# Step by step: choosing the pressure for a wanted minimum direct gap in CdTe (zinc blende)

We searched for the pressure at which CdTe (zinc blende) had a minimum direct gap of 0.742 eV, allowing a deviation of 0.020 eV. All runs used LDA in PySCF. As a first step, done beforehand, the crystal structures had been relaxed with PBEsol. We restricted ourselves to 0, 1, 2 and 4 GPa, because no calculations could be carried out at any other setting.

Our first run was at 1 GPa. It gave 0.694 eV. Too low. One run did not tell us the direction, so we made a second one at 2 GPa and got 0.769 eV. The results for 1 GPa and 2 GPa lay on either side of the target of 0.742 eV, but each was outside the tolerance. Because 1 GPa and 2 GPa were adjacent settings, the search stopped here. The nearest result came from 2 GPa, at 0.769 eV. Interpolating linearly, we found that the target would be met at about 1.6 GPa.